The aim is to find the thickness of a film with (101) faces giving Al2Cu (I4/mcm) a mean nearest-neighbour distance of 2.4656 Å, accurate to 0.0006 Å. Each run is a PBEsol calculation in VASP. We can run calculations at 3.8, 5.6, 7.5 and 9.4 Å and at no other settings.

We start at 7.5 Å, which gives 2.4901 Å. That is too high, and a single run does not show which way to go, so a second run is made at 5.6 Å. It gives 2.4675 Å.

Right direction, not far enough: the next run goes on to 3.8 Å and gives 2.4659 Å. That meets the target: at 3.8 Å, the value is 2.4659 Å, close enough to 2.4656 Å, after three runs in all.